## Finding the biaxial strain in its plane that gives PdPtS4 (single layer) a target effective electron mass

This search looks for the biaxial strain in its plane that brings the effective electron mass of PdPtS4 (single layer) to 0.48 mₑ within 0.01 mₑ, using FLEUR MaX-R8.1 with PBEsol. Calculations are possible at -3, 0, +1.5 and +3 %, and at no other settings.

The first run, at 0 %, gives 0.40 mₑ. We are below the target, but one run does not give us a slope. At −3 %, the next run gives 0.48 mₑ. Since the value is within the tolerance, the workflow stops at this point.